Goal: a mean nearest-neighbour distance of 2.2774 Å ± 0.0004 Å for Mn3CoSi4 (R3), by varying the strain along [0001] under uniaxial stress. Calculations: PET-OMat-S, UPET 0.3.1. Runs can be made at -3, -2, -1 and 0 % only.

At 0 %: 2.2855 Å.

The value is too high. Since stretching a crystal usually moves its atoms apart, the next setting is −2 %, which gives 2.2784 Å.

Right direction, not far enough, so −3 % is next: 2.2762 Å.

The target 2.2774 Å lies between the results for −3 % and −2 %, but neither is within the tolerance. Closest is −2 %, with 2.2784 Å. A straight line between the two reaches the target at about −2.5 %.